## Biaxial strain in the (0001) plane and the in-plane stress of MgZnO2 (R-3m)

For MgZnO2 (R-3m), which biaxial strain in the (0001) plane gives an in-plane stress of -5.2 GPa within 0.5 GPa? Calculations with PBEsol in CP2K decide. The admissible settings are -1.5, -0.75, +0.75 and +1.5 %, and no others.

Starting at +0.75 %: 2.5 GPa. The value is too high. Given that more stretching needs more tensile stress, the appropriate next setting is -0.75 %. The run with -0.75 % gives -2.7 GPa. The linear estimate is about -1.47 %, and the nearest setting available is -1.5 %. It gives -5.5 GPa. The target is -5.2 GPa, and this result is within the tolerance. Total: three runs.